Among 9 crystals that contain caesium, one with a volume per atom of 35.29 Å³ within 1.00 Å³ is sought. PBE calculations in VASP, one candidate at a time. Mean atomic mass, already known, for each candidate:

```
candidate    structure  mean atomic mass (u)
CsCaIBr2          Pmma                  91.9
CsTe2O6          Fd-3m                  53.8
CsBiP2Se6         P2_1                  87.8
CsKH4SO5            Cm                  24.0
Cs2ScCuI6        Fm-3m                 113.6
CsSmMnSe4   P2_12_12_1                  93.4
Cs2InBiCl6       Fm-3m                  80.2
Cs2Pt         P6_3/mmc                 153.6
Cs7CrAs4        Pmn2_1                 106.8
```

In earlier results for crystals that contain caesium, mean atomic masses and volumes per atom mostly rise together: a higher mean atomic mass usually means a larger volume per atom. This guides the choice.

Starting with Cs7CrAs4: volume per atom 52.92 Å³.

The value is above the target, so the next candidate has a lower mean atomic mass. This is CsTe2O6 (53.8 u), which gives 16.38 Å³.

Linear estimate for mean atomic mass: about 81.2 u. Next Cs2InBiCl6, the nearest remaining at 80.2 u: 37.73 Å³.

The results and the search rule point to a mean atomic mass between 53.8 u and 80.2 u. No untried candidate falls inside that range, so the search stops here. The closest was Cs2InBiCl6, at 37.73 Å³.